Among 10 crystals of space group I4mm, we seek one whose maximum zone-centre phonon frequency without LO shift is 320 cm⁻¹, within 20 cm⁻¹. Calculations with MACE-MPA-0 in MACE check the candidates one at a time. The mean nearest-neighbour distance of every candidate is already known from earlier calculations. Here they are.

```
candidate,mean nearest-neighbour distance (Å)
BaZrCuO4,2.117
SrMgOsO4,2.000
ZrHfZn,2.909
ZrHfTiN3,2.196
KLaMoO4,2.150
Al2NiPtRu,2.507
ScNiPtSi2,2.430
SrCdOsO4,2.098
CoCuPt,2.579
BaSrCa2Sb2O,2.839
```

Earlier results for crystals of space group I4mm show a pattern. Those with a larger mean nearest-neighbour distance mostly have a lower maximum zone-centre phonon frequency without LO shift. This guides the choice of the next candidate.

1. The first candidate is KLaMoO4. Its maximum zone-centre phonon frequency without LO shift comes out at 546 cm⁻¹.
2. That is too high. So the next crystal should have a larger mean nearest-neighbour distance. We pick Al2NiPtRu, with 2.507 Å. It gives 333 cm⁻¹.

This is the crystal the search was looking for.